Selection by change in volume per atom among point defects in crystals that contain sulfur

Which of 8 point defects in crystals that contain sulfur has a change in volume per atom of 0.43 %, within 0.10 %? To answer this, the change in volume per atom is computed for each candidate in turn, with optB88-vdW in CP2K. Earlier calculations give the following values of distance to the site's neighbours for the candidates.

| candidate | crystal structure | defect | mean distance to neighbours (Å) |
|---|---|---|---|
| WS2 | P6_3/mmc | Lu-doped, cell of 24 atoms | 2.55 |
| NbSnS4 | P-3m1 | Ga-doped, cell of 24 atoms | 2.48 |
| Mo4Se5S3 | Cm | 20% P | 2.42 |
| TiSnS4 | P-3m1 | 6.25% As | 2.62 |
| SnPbTeS | R3m | I-doped, cell of 28 atoms | 3.43 |
| Cd6Se5S | Cm | 10% Cl | 2.82 |
| Ir3S8 | R-3 | P-doped, cell of 33 atoms | 2.33 |
| BaAu2SnS4 | C222_1 | Bi-doped, cell of 32 atoms | 2.72 |

In selecting candidates, use was made of the observation that point defects in crystals that contain sulfur with a larger distance to the site's neighbours mostly have a larger change in volume per atom, according to earlier results.

The first calculation, for Ga-doped NbSnS4, yields a change in volume per atom of -3.12 %. The value falls short of the target. The next candidate therefore has a larger distance to the site's neighbours: Cd6Se5S with 10% Cl, at 2.82 Å, which gives 1.50 %. From the last two results, a linear estimate gives a distance to the site's neighbours of roughly 2.74 Å. The nearest remaining candidate, Bi-doped BaAu2SnS4, has 2.72 Å and gives 0.31 %. Within the set of candidates, the search produced no match. According to the results and the rule governing the search, a distance to the site's neighbours between 2.72 Å and 2.82 Å would be required. No untried candidate has a value in this interval. The result closest to it was 0.31 %, for Bi-doped BaAu2SnS4.